Calculations with UPET at the PET-MAD-S 1.6 level are applied to 12 crystals that contain indium, one at a time, to find a crystal whose elastic constant C13 is 32.3 GPa within 3.0 GPa.

Earlier calculations provide the volume per atom for every candidate, as summarised below.

| candidate | volume per atom (Å³) |
|---|---|
| LaAlInN3 (P3m1) | 12.84 |
| ScAlIn4As6 (P3m1) | 27.48 |
| Al5In2BN8 (P3m1) | 11.11 |
| Ga3In2N5 (R3m) | 13.02 |
| YIn2N3 (P-3m1) | 13.17 |
| ScAl4InN6 (P3m1) | 11.89 |
| InCuSn (R-3m) | 21.52 |
| YSc2InAs4 (I4/mmm) | 22.49 |
| Ga2InSb3 (P3m1) | 30.95 |
| Ga2InBi2As (I-4m2) | 30.78 |
| GaIn6P7 (R3m) | 24.94 |
| Ga2InN3 (I-4m2) | 12.68 |

Among crystals that contain indium, earlier results indicate that a larger volume per atom mostly goes together with a lower elastic constant C13, which served as a guide in selecting the next candidate. Calculated first, InCuSn has an elastic constant C13 of 52.0 GPa. Because the last value is too high, GaIn6P7 is chosen next for its larger volume per atom of 24.94 Å³, yielding 37.4 GPa. On a linear estimate from the two latest results, the target corresponds to a volume per atom of roughly 26.13 Å³, so ScAlIn4As6 (27.48 Å³), the closest of those left, is calculated next and yields 38.1 GPa. That ScAlIn4As6 moves the result away from the target shows the limits of the rule of thumb, since the volume per atom is not all that counts. Because the last value is too high, Ga2InBi2As is chosen next for its larger volume per atom of 30.78 Å³, yielding 32.7 GPa. This value matches the target of 32.3 GPa within the tolerance, so this crystal is the one sought.